The aim is to find the biaxial strain in the (010) plane that brings the mean nearest-neighbour distance of TiRuO4 (P2_1/c) to 1.9862 Å, within 0.0010 Å. Each run is a MACE-MPA-0 calculation in MACE. For reference, the available settings are -3, -2, -1 and 0 %, and no others.

The search starts at 0 %, with a result of 2.0061 Å. A value that is too high calls for a change of setting, and stretching a crystal usually moves its atoms apart. The next choice is -2 %, with a result of 1.9950 Å.

A linear estimate from the last two runs puts the target near -3.6 %. The closest setting that can be used is -3 %, and it gives 1.9863 Å. The value is now close enough to 1.9862 Å, and the search ends after three runs.